I have 8 crystals that contain iodine to choose from, and I want one with a volume per atom of 32.181 Å³ within 0.800 Å³. I compute the volume per atom for one candidate at a time, with LDA in Quantum ESPRESSO. For every candidate I already have the mean atomic mass, given in this table.

```
candidate                  mean atomic mass (u)
LiI (CsCl type)                           66.92
Li4IBr3 (Pm-3m)                           49.30
Sr2IN (R-3m)                              79.04
CaCdAsI (P-6m2)                           88.58
Li2HI (P4/mmm)                            35.45
Cs2LiSbI6 (P4/mmm)                       115.59
CsPbI3 (cubic perovskite)                144.16
AgI (rock salt)                          117.39
```

I used a trend from earlier results for crystals that contain iodine. Those with a higher mean atomic mass mostly also have a larger volume per atom.

1. The first candidate is CsPbI3, with a volume per atom of 46.542 Å³.
2. Since the result is too high, I moved to Sr2IN, whose mean atomic mass is lower at 79.04 u. The result is 25.070 Å³.
3. From a linear estimate over the last two runs, the mean atomic mass should be about 100.61 u. The closest remaining candidate is CaCdAsI at 88.58 u, which gives 31.929 Å³.

This crystal meets the target of 32.181 Å³, and I stopped the search here.